Using GPAW with PBEsol, we search for the biaxial strain in the (11-20) plane at which Ti3NbCo8 (R3m) has a volume per atom of 11.48 Å³, to within 0.05 Å³. Runs can be done at -3, -1.5, 0, +1.5 and +3 %, but not at any setting in between or beyond.

At 0 %, the first result is 11.90 Å³. So far the value is too high. Since stretching a crystal usually gives it more volume, the next setting to try is −1.5 %, which gives 11.68 Å³.

A linear estimate from the last two runs points to about −2.9 %. We use −3 %, the nearest setting we can run, and obtain 11.46 Å³. That is close enough to the target of 11.48 Å³, so the search ends after three runs.